Among 13 films that contain cadmium, we seek an ionisation energy of 5.27 eV, within 0.05 eV. Each trial is one PBEsol calculation in the unnamed plane-wave code.

Start from mean nearest-neighbour distance, known for each candidate from earlier calculations.

```
candidate           crystal structure                    film  mean nearest-neighbour distance (Å)
Cd4TeS3(11-20)                   R-3m                   3.9 Å                                2.507
MgZn2Cd2Te5(11-20)                R3m                   8.9 Å                                2.663
Be2CdHgS4(11-20)                 P3m1                   3.7 Å                                2.170
Cd5SeS4(11-20)                    R3m                   4.2 Å                                2.456
Mg2Zn2CdTe5(010)                 Imm2                   4.4 Å                                2.645
Cd2Ge2BiAs3(110)                    –  8 Å, Bi at the surface                                2.503
CdHg4S5(11-20)                    R3m                   8.3 Å                                2.470
MgCdTe2(11-20)                   P3m1                  11.4 Å                                2.758
CdSiP2(110)                     I-42d                  18.0 Å                                2.307
Mg2Zn2CdS5(11-20)                 R3m                   7.9 Å                                2.329
CdPb3Te4(11-20)                  R-3m                   9.0 Å                                2.956
ZnCdHg4Se6(010)                    Cm                  19.2 Å                                2.549
CdAg2SiS4(100)                  I-42m                  11.0 Å                                2.244
```

Earlier results for films that contain cadmium show mean nearest-neighbour distance and ionisation energy mostly moving in opposite directions: a larger mean nearest-neighbour distance, a lower ionisation energy. The next candidate is chosen accordingly.

Calculating Be2CdHgS4(11-20) first yields an ionisation energy of 6.10 eV. Too high, so the next pick has a larger mean nearest-neighbour distance: Cd4TeS3(11-20), 2.507 Å, giving 5.24 eV. This is the one looked for. It agrees with 5.27 eV within the tolerance.